Selecting from sheets that contain phosphorus by ionisation energy

The aim is to find, among 13 sheets that contain phosphorus, a crystal whose ionisation energy is 6.042 eV to within 0.040 eV. Candidates are calculated one after another using PBE+D3(BJ) in VASP. Earlier calculations provide the mean nearest-neighbour distance for every candidate, as given in the following table.

| candidate | form | mean nearest-neighbour distance (Å) |
|---|---|---|
| SbPO4 | 2 layers | 1.63 |
| NbInP2Br2 | single layer | 2.53 |
| SnP2S6 | 2 layers | 2.09 |
| VAgP2Se6 | 2 layers | 2.30 |
| ZnPS3 | single layer | 2.14 |
| HgPSe3 | 2 layers | 2.29 |
| ScAgP2S6 | 2 layers | 2.16 |
| P2S3 | 2 layers | 2.14 |
| SiP | 2 layers | 2.26 |
| AgBiP2Se6 | 2 layers | 2.34 |
| AsPO4 | 2 layers | 1.59 |
| Pd3P2S8 | 2 layers | 2.11 |
| Al2PCl | 2 layers | 2.25 |

Previous calculations on sheets that contain phosphorus show that a lower ionisation energy is mostly found together with a larger mean nearest-neighbour distance. The next candidate is chosen with this in mind.

1. The first result, for SbPO4, is 6.455 eV.
2. The value lies above the target. Moving to a larger mean nearest-neighbour distance, the next choice is SnP2S6 (mean nearest-neighbour distance: 2.09 Å), with the result 6.200 eV.
3. On a linear estimate from the last two results, a mean nearest-neighbour distance of roughly 2.38 Å is required. The nearest remaining candidate is AgBiP2Se6, at 2.34 Å, which yields 5.433 eV.
4. Being too low, the last result points to a smaller mean nearest-neighbour distance. ScAgP2S6, with 2.16 Å, is calculated next and gives 6.102 eV.
5. Being too high, the last result points to a larger mean nearest-neighbour distance. Al2PCl, with 2.25 Å, is calculated next and gives 6.049 eV.

With this result inside the tolerance, the crystal is identified and the search stops.